Screening of crystals that contain cadmium by minimum optical phonon frequency

A crystal with a minimum optical phonon frequency of 41.0 cm⁻¹, to within 2.0 cm⁻¹, is to be found among 10 crystals that contain cadmium. Each candidate is calculated in turn with PBEsol in VASP.

Values of the volume per atom from earlier calculations are given below for all candidates.

\begin{tabular}{lrr}
\hline
candidate & structure & volume per atom (Å³) \\
\hline
Li2CdPb & Heusler & 19.1 \\
CdSiTeC & R3m & 21.7 \\
Be4CdSe4S & Imm2 & 18.3 \\
Cd4Ni & I4/mmm & 21.4 \\
MgCdS2 & R3m & 23.6 \\
Mg4ZnCdAs4 & Pm & 20.6 \\
CdSnSe2 & P4/mmm & 24.2 \\
Be2Cd2TeSe3 & P3m1 & 23.7 \\
Mg2Cd2TeSe3 & P3m1 & 28.8 \\
MgCdSnS3 & P3m1 & 20.4 \\
\hline
\end{tabular}

For crystals that contain cadmium, earlier results indicate that the minimum optical phonon frequency mostly falls as the volume per atom rises. Candidates were therefore chosen on this basis.

The search begins with CdSiTeC, which gives 65.9 cm⁻¹. Since the value is too high, a candidate with a larger volume per atom is chosen. CdSnSe2 (24.2 Å³) gives 39.6 cm⁻¹. The target of 41.0 cm⁻¹ is matched within the tolerance by this crystal, and the search was closed after two runs.